**Finding the biaxial strain in the (001) plane that gives Sr2ZrO4 (I4/mmm) its target density**

The question for Sr2ZrO4 (I4/mmm) is at which biaxial strain in the (001) plane its density reaches 5.002 g/cm³, within 0.020 g/cm³. We answer it with BLYP calculations in SIESTA. The choice is restricted to the settings we can actually run, which are -4.5, -3, -1.5 and 0 %.

Our first run is at -4.5 %. It comes out at 5.104 g/cm³.

So far the result is too high. We know that stretching a crystal usually lowers its density, so that points to -1.5 % as the next setting. It gives 4.897 g/cm³.

The straight line through the two most recent runs hits the target around -3.0 %. At -3 %, the nearest available setting, we get 4.999 g/cm³.

Close enough to the target of 5.002 g/cm³, so we are done after three runs.

All of the runs mentioned so far are summarised below, in the sequence in which they were made.

| strain (%) | density (g/cm³) |
|---|---|
| -4.5 | 5.104 |
| -1.5 | 4.897 |
| -3 | 4.999 |